The biaxial strain in the (0001) plane required for the band gap of CsLuS2 (P6_3/mmc) to reach 1.781 eV, within a tolerance of 0.020 eV, is located by a series of PBEsol runs in GPAW 26.7.0. Runs could be performed at -3, -1.5, 0, +1.5 and +3 % only.

The first run, at 0 %, gives 1.927 eV. This exceeds the target, and with only one run available the direction of change is unknown. A run at −3 % gives 1.629 eV. A linear estimate from the last two runs places the target near −1.5 %, so the closest available setting, −1.5 %, is used next and yields 1.786 eV. This result is within the tolerance, so the search was concluded.

All runs described above are listed in the table below in the order in which they were performed.

| strain (%) | band gap (eV) |
|---|---|
| 0 | 1.927 |
| −3 | 1.629 |
| −1.5 | 1.786 |